This section searches 11 crystals of four elements for one with a mean nearest-neighbour distance of 2.04 Å, to within 0.03 Å. Candidates are calculated one at a time with HSE06 in the unnamed plane-wave code.

The known values of the mean atomic mass for the candidates are collected in the following table.

\begin{tabular}{lr}
\hline
candidate & mean atomic mass (u) \\
\hline
TiTa2NbN4 (Pmm2) & 70 \\
La2AlInO6 (R-3) & 52 \\
GaIn2SbAs2 (P3m1) & 95 \\
SrTaNiAs2 (I-4m2) & 95 \\
TiZn2GeO6 (R3) & 35 \\
BaSrCo4O6 (C2/m) & 46 \\
MnCoPtGe (F-43m) & 95 \\
HfTa2SiC4 (P3m1) & 77 \\
TiGe3N4O2 (P1) & 35 \\
HfZnCu2S4 (I-42m) & 62 \\
ZnInCuSe3 (Cm) & 80 \\
\hline
\end{tabular}

Earlier results for crystals of four elements indicate that a higher mean atomic mass mostly goes together with a larger mean nearest-neighbour distance. The choice of candidates was based on this. The search begins with TiZn2GeO6, for which the calculation gives 1.89 Å. With the result too low, BaSrCo4O6 is chosen next for its higher mean atomic mass of 46 u. It gives 1.99 Å. A linear estimate from the two most recent results places the target near a mean atomic mass of 52 u. Among the crystals left, La2AlInO6, with 52 u, is closest and yields 2.03 Å. This crystal is therefore the one that was sought, found after three runs.